# Shear strain between [11-20] and [1-100] needed to reach a target mean nearest-neighbour distance in MoN (P6_3/mmc)

Using PBE in VASP, we determine at which shear strain between [11-20] and [1-100] the mean nearest-neighbour distance of MoN (P6_3/mmc) comes to 2.151 Å, within 0.001 Å. The runs were limited to 0, +1.5, +3 and +4.5 %, and any answer has to be chosen from among these settings.

At +3 %, the starting point, the result is 2.156 Å. Since the result is too high and a single run gives no direction, the next calculation is at +1.5 %. The result is 2.161 Å. A linear estimate from the last two results puts the target near +4.5 %. We run the closest available setting, +4.5 %, and obtain 2.151 Å. The value is within the tolerance, which completes the search after three runs.